The aim is to find the biaxial strain in the (0001) plane at which the volume per atom of GaBN2 (P3m1) reaches 8.69 Å³, within 0.03 Å³. This is determined by calculations with PBEsol in Quantum ESPRESSO 7.5. Runs can be performed at -2, -1, 0, +1 and +2 %, and at no other setting.

The first run, at 0 %, gives 8.57 Å³. It is known that stretching a crystal usually gives it more volume. As the value was too low, the search moved to +1 %, and the result was 8.71 Å³. This lies within the tolerance of the target value, and the search ends here.